### A wanted density among crystals that contain lutetium: search notes

Target: a density of 7.0 g/cm³ (tolerance 0.1 g/cm³) among 9 crystals that contain lutetium. I run SevenNet-l3i5 in SevenNet on one candidate after another.

The candidates with their known mean atomic mass:

| candidate | mean atomic mass (u) |
|---|---|
| CsLuSn2O6 (I-42m) | 64.1 |
| LaLuIn2O6 (I-42m) | 64.0 |
| LuSc2AlO6 (R3) | 38.8 |
| La2LuYO6 (Cm) | 63.8 |
| Lu2AlGaO6 (Cm) | 54.3 |
| GdLuO3 (Pnma) | 76.0 |
| LuSF (R-3m) | 75.3 |
| LuTaO4 (Pnc2) | 70.0 |
| LuYSiGeO7 (P1) | 43.3 |

Earlier results for crystals that contain lutetium show that those with a higher mean atomic mass mostly have a higher density. I use this to choose the next candidate.

Run 1 is GdLuO3, giving 9.1 g/cm³. Too high. I switch to a lower mean atomic mass, choosing La2LuYO6 at 63.8 u: 7.0 g/cm³. It matches 7.0 g/cm³ within the tolerance, so this is the crystal I wanted.